### Which of the crystals of space group C222 that contain phosphorus has the wanted lattice parameter c

Among 12 crystals of space group C222 that contain phosphorus, we look for one whose lattice parameter c is 5.92 Å, allowing 0.02 Å. Each candidate's lattice parameter c is calculated in turn using PBE in VASP.

What we know beforehand is the mean atomic mass of every candidate, listed here:

```
candidate      mean atomic mass (u)
AlGa2In3As4P2                 72.71
Al3As2P                       43.63
Ga3Sb2P                       80.61
AlGa2P3                       43.23
In3SbP2                       88.03
Ga3In3As4P2                   76.27
In3AsP2                       80.22
Al6Sb4AsP                     62.90
Cs2Zn3CrP4                    63.79
In6P5N                        71.48
AlGa5P6                       46.79
Al4Ga2SbAs4P                  58.32
```

Among crystals of space group C222 that contain phosphorus, a higher mean atomic mass has mostly gone together with a larger lattice parameter c in earlier results. This trend, which we apply only within crystals of space group C222 that contain phosphorus, guides our choice.

Beginning with In6P5N, we find a lattice parameter c of 5.82 Å. The value is too low. A higher mean atomic mass should help, so we take In3AsP2, whose mean atomic mass is 80.22 u, and obtain 6.04 Å. A straight line through the last two results puts the target at a mean atomic mass of about 75.45 u. Of the candidates left, Ga3In3As4P2 comes nearest with 76.27 u, and it gives 5.92 Å. We have therefore found the crystal in question and can stop here.